The density of MgO (rock salt) should reach 4.39 g/cm³, within 0.20 g/cm³. The share of Mg replaced by Zn needed for this is found by PBE calculations in ABINIT. Only the settings 0, 25, 50, 75 and 100 % are accessible to the calculations.

The first run, at 0 %, gives 3.48 g/cm³. With the value of the first run too low at the extreme setting, the search can proceed in one direction only. It continues with 50 %, giving 5.11 g/cm³.

By linear estimate from the last two runs, the target lies at about 28 %. The run at 25 %, the nearest setting available, gives 4.31 g/cm³. This is within tolerance of the target, 4.39 g/cm³, and the search ends after three runs.